The strain along [11-20] under uniaxial stress is varied until the calculated volume per atom of NaS (P-62m) comes within 0.020 Å³ of 22.417 Å³. All runs use PET-MAD-S 1.6 in UPET. No settings other than 0, +1, +2 and +3 % are accessible to calculation.

The first run, at 0 %, gives 22.252 Å³. At this stage the result was too low. It is known that stretching a crystal usually gives it more volume. Accordingly, the search moved to +2 %, where the calculated value was 22.490 Å³. A straight line through the last two runs reaches the target at about +1.4 %. The nearest available setting, +1 %, gives 22.368 Å³. The target value, 22.417 Å³, falls between the results for +1 % and +2 %, which are neighbouring settings. Neither result lies within the tolerance, and the search therefore found no suitable setting. The setting +1 % comes closest, with 22.368 Å³, and a linear estimate places the target near +1.4 %.